Of 10 sheets that contain chlorine, which reaches a work function of 5.138 eV, within 0.090 eV? Calculations with r2SCAN in VASP answer this, one candidate at a time.

Earlier calculations provide the mean nearest-neighbour distance listed below for each candidate.

| candidate | mean nearest-neighbour distance (Å) |
|---|---|
| CuCl2 | 2.2789 |
| Y3I2Cl | 2.8749 |
| TiClO | 2.1459 |
| VCl3 | 2.3795 |
| Y3ICl2 | 2.8186 |
| TiCl2 | 2.4740 |
| ZrCl | 2.6393 |
| YCl | 2.7724 |
| FeCl2 | 2.4584 |
| Y6I5Cl | 2.9979 |

Among sheets that contain chlorine, those with a larger mean nearest-neighbour distance have mostly had a smaller work function in earlier results, and the search uses this. YCl is calculated first and gives 4.612 eV. The value falls short of the target, so the next candidate has a smaller mean nearest-neighbour distance. ZrCl, at 2.6393 Å, gives 3.746 eV. Contrary to the rule of thumb, the result for ZrCl moved away from the target, which shows that mean nearest-neighbour distance is not all that counts. As the value is below the target, TiClO is tried next, having a smaller mean nearest-neighbour distance (2.1459 Å). It yields 5.152 eV. That is close enough to the target, and this crystal is the one looked for.